The task: find, among 8 crystals of space group Pmma that contain oxygen, a crystal whose maximum zone-centre phonon frequency without LO shift equals 581.73 cm⁻¹ to within 9.00 cm⁻¹. PBE calculations in the unnamed code handle one candidate at a time. The mean atomic mass is known beforehand for every candidate, as the table shows.

```
candidate  mean atomic mass (u)
InAu3O2                  122.95
NbVO4                     34.64
ZnCdPbO4                  64.14
ZnCdSiO4                  38.55
ZnCdSnO4                  51.50
ZnCdGeO4                  44.92
InCu3O2                   56.24
InAg3O2                   78.40
```

To choose candidates, we use a trend from earlier results: among crystals of space group Pmma that contain oxygen, a higher mean atomic mass mostly comes with a lower maximum zone-centre phonon frequency without LO shift.

We start with ZnCdGeO4, which gives 727.36 cm⁻¹. We need a higher mean atomic mass and take InAg3O2, with 78.40 u. It returns 506.89 cm⁻¹. A linear estimate from the last two results suggests a mean atomic mass of roughly 67.03 u. The closest remaining candidate is ZnCdPbO4 (64.14 u), which yields 556.65 cm⁻¹. Fitting a straight line to the last two results places the target at a mean atomic mass of about 56.95 u. InCu3O2, at 56.24 u, is the closest of those left, and its result is 582.12 cm⁻¹. With this the target 581.73 cm⁻¹ is reached, and this crystal is our answer. The search uses four runs.